## Reaching a wanted minimum direct gap in Na2S (antifluorite) by adjusting the pressure

The question for Na2S (antifluorite) is this: at which pressure does its minimum direct gap come to 4.579 eV, within 0.030 eV? Calculations with G0W0@PBE in VASP will tell us. The geometries entering these calculations come from a prior relaxation with PBEsol. In answering this, we are restricted to the settings at which a run can be made, namely 0, 1.5, 3 and 6 GPa.

Our first run is made at 0 GPa and returns 4.242 eV. The first run was made at one end of the range of settings, and its value came out too low. Only settings on one side of it are left to try, so we turn next to 3 GPa, which gives 4.597 eV. Since this is within the tolerance of the target, the search ends at this point. If we interpolate between the runs, the value of exactly 4.579 eV corresponds to about 2.85 GPa.